## Worked example: the biaxial strain in the (0001) plane at which ZrS2 (CdI2 type) reaches a given density

We wish to know the biaxial strain in the (0001) plane at which the density of ZrS2 (CdI2 type) comes to 4.091 g/cm³, give or take 0.008 g/cm³. Calculations with PET-OMat-S+D3(BJ), carried out in UPET, will settle the question. Runs are available at -2.25, -1.5, -0.75 and 0 % only, so the answer must be sought among these settings.

The first run, at 0 %, gives 3.940 g/cm³. It is known that stretching a crystal usually lowers its density. With the present result too low, that points us towards -0.75 %, and the calculation there gives 3.988 g/cm³. A linear estimate from the last two runs puts the target at roughly -2.36 %. The nearest setting we can use is -2.25 %, and there the result is 4.094 g/cm³. That result is close enough to the target of 4.091 g/cm³, and the search ends after three runs.